Suppose we want the minimum direct gap of Mg2TeS (Cm) to be 2.373 eV, within 0.030 eV. At which thickness of a film with (010) faces does this happen? We find out through calculations with PBE, run in Quantum ESPRESSO. Only 4.3, 6.5, 8.7 and 10.8 Å are available as settings for the runs, and any answer must be chosen from among them.

The first run is made at 10.8 Å and gives a value of 2.293 eV. Since the first run sat at the edge of the available settings and its value was too low, all remaining candidates lie on one side. Of these, 6.5 Å comes next, and it gives 2.436 eV. One of the runs at 6.5 Å and 10.8 Å is above the target and the other below, so we choose 8.7 Å in between. The result is 2.372 eV. The result lies within the tolerance, which means the search is finished. Reaching 2.373 eV took three runs.